The aim was a density of states near the Fermi level of 1.17 states/eV per atom for InSnO4 (I-4m2), within 0.01 states/eV per atom, by adjusting the biaxial strain in the (110) plane. All runs were PBEsol calculations in SIESTA. We can run at -3.6, -2.4, -1.2 and 0 %, but not at anything in between or beyond those.

At 0 %, the starting point, the result was 1.24 states/eV per atom.
The first run used a setting at one end of the range, and its result was too high. That leaves only the settings on one side, so I tried -2.4 % next, which gave 1.17 states/eV per atom.
That falls within the tolerance, so no further runs were needed.